Goal: find the strain along [010] under uniaxial stress at which Ta2Nb2TeC2S (Pmm2) has a volume per atom of 15.21 Å³ (±0.01 Å³). All runs used revPBE in VASP 6.6.1. Runs are only available at 0, +1, +2 and +3 %.

The first run, at +2 %, gives 15.27 Å³. The value is too high, and since stretching a crystal usually gives it more volume, the next run uses +1 %. It gives 15.21 Å³. Close enough to 15.21 Å³, so that ends the search after two runs.